The minimum direct gap of W2SeS3 (single layer) as a function of strain along a shortest lattice vector under uniaxial stress

The task is to find the strain along a shortest lattice vector under uniaxial stress at which W2SeS3 (single layer) has a minimum direct gap of 2.073 eV, to within 0.005 eV. Calculations with GFN1-xTB, run in tblite 0.8.0, are used for this. The admissible settings are 0, +0.5, +1 and +1.5 %, and no values between them are computed.

Starting at +0.5 %, the calculation gives 2.106 eV. The value is too high. To learn which way it moves, a second run is made at +1 %, and the result is 2.071 eV.

The result lies within the tolerance of the target value, and the search stops after two runs. By interpolation between the runs, the exact target of 2.073 eV would lie at about +0.971 %.